Search for the share of O replaced by S that brings the lattice parameter c of Sr2CuO3 (Immm) to 14.2242 Å, within 0.1000 Å, using r2SCAN calculations in VASP 6.6.1. Only 0, 33.3, 66.7 and 100 % can be run, and nothing else is available.

The first calculation, at 0 %, comes out at 12.6244 Å. A value below the target at the end of the range leaves only one direction open. The run with 33.3 % comes next and gives 13.1634 Å.

Drawing a straight line through the last two points puts the target near 99 %. The closest setting on offer is 100 %. Result: 14.9443 Å. From a linear estimate the target lies at about 73 %. The run at 66.7 %, as near as is available, gives 14.2588 Å. That meets the target of 14.2242 Å within tolerance. No further runs needed.